### Tuning the in-plane stress of CaGa4O7 (C2/c) by biaxial strain in the (001) plane

The aim is to find the biaxial strain in the (001) plane at which the in-plane stress of CaGa4O7 (C2/c) reaches −2.91 GPa, within 0.40 GPa. This is determined with PET-OMAD-S+D3(BJ) calculations in UPET. Runs are available at -2, -1, +1 and +2 % and at no intermediate or further settings.

The first run, at −2 %, gives −3.87 GPa.

Because more stretching needs more tensile stress, a value that is too low indicates which side to search. The next setting was −1 %, and the result was −1.87 GPa. The search ends without a setting that fits. Between −2 % and −1 %, two neighbouring settings, the result passes −2.91 GPa, yet neither is close enough. The best is −2 % at −3.87 GPa. Interpolating linearly gives about −1.5 % for the target.